In this example we ask which of 8 crystals that contain nitrogen has an effective hole mass of 0.395 mₑ, within 0.020 mₑ. The effective hole mass is calculated for one candidate at a time, using LDA in PySCF. These calculations start from crystal structures that had been relaxed with PBE. The table below lists the minimum direct gap of each candidate, as known from earlier calculations.

\begin{tabular}{lrr}
\hline
candidate & structure & minimum direct gap (eV) \\
\hline
ScAlInN3 & P3m1 & 2.103 \\
AlBN2 & P3m1 & 4.918 \\
ScGaN2 & P3m1 & 2.116 \\
Sc2ZrS2N2 & P-6m2 & 0.649 \\
ScAlGaN3 & P3m1 & 1.899 \\
YScGaN3 & P3m1 & 1.735 \\
GaN & wurtzite & 1.659 \\
AlGaPN & Pmc2\_1 & 0.745 \\
\hline
\end{tabular}

To choose among the candidates, we can draw on earlier results for crystals that contain nitrogen. In these, crystals with a larger minimum direct gap mostly have a larger effective hole mass.

For the first run we choose Sc2ZrS2N2, and obtain 0.222 mₑ. The result lies below the target. We therefore turn to AlGaPN, which has a larger minimum direct gap of 0.745 eV, and obtain 0.390 mₑ. This completes the search: AlGaPN reaches 0.390 mₑ, which meets the target. It took two runs in all.